The aim is to identify, from 14 crystals of four elements, a crystal whose mean nearest-neighbour distance equals 2.65 Å with a tolerance of 0.03 Å. Candidates are calculated one after another with PBEsol in CP2K.

Known values of the mean atomic mass for all candidates are summarised as follows.

```
candidate    structure  mean atomic mass (u)
PtGeTeSe        P4/mmm                 118.6
Rb2ScAgCl6      P4/mmm                  53.6
AlInSbP           P3m1                  73.6
TaNbCN            Pmm2                  75.0
Al4NiCu2Rh        Pmm2                  49.6
GaIn2AsP2         P3m1                  72.7
Al2GaAs2P         P3m1                  50.8
In2Cu2AgAu       P-6m2                 110.3
Ta4Fe4BiSb3      P-43m                 126.8
Zn2Si2Sb3As         C2                  78.4
Pt2Ir2Si3Ge         Pm                 116.4
ScGa2InO6        P-3m1                  39.5
Cd5Te2Se2S         R3m                 100.7
Ti2SiGeO8         C2/m                  27.0
```

Among crystals of four elements, previous calculations show that a higher mean atomic mass generally accompanies a larger mean nearest-neighbour distance. The selection is informed by this correlation.

The search starts with PtGeTeSe, yielding 2.77 Å.

Since the result lies above the target, the next candidate should have a lower mean atomic mass. The choice is Cd5Te2Se2S (100.7 u), giving 2.65 Å.

This crystal thus satisfies the target, and the search ends after two runs in total.